## Search among crystals of space group P4/mmm that contain nickel for a given Grüneisen parameter

Target: a Grüneisen parameter of 1.99, within 0.04, among 11 crystals of space group P4/mmm that contain nickel. Each candidate is calculated separately with PBEsol in VASP.

Earlier calculations give the following values of the formation energy for the candidates.

```
candidate,formation energy (eV/atom)
K2NiCl4,-1.406
NiIrSi4,-0.534
TaNbNi2,-0.169
ZnNiCu2,-0.133
CoNiSi4,-0.560
NiRu,0.164
NiCu2Ag,0.128
NiCu2Hg,0.082
Co2NiSi3,-0.491
ZnNiAu2,-0.153
ZnNi,-0.273
```

Among crystals of space group P4/mmm that contain nickel, a higher formation energy mostly goes with a larger Grüneisen parameter, according to earlier results. The choice of the next candidate follows this trend. The search begins with NiRu, for which the calculated Grüneisen parameter is 2.21. Above target, so the next choice is ZnNiCu2, with a lower formation energy of -0.133 eV/atom. It yields 2.00. This meets the target within the tolerance, and the search among the crystals ends here.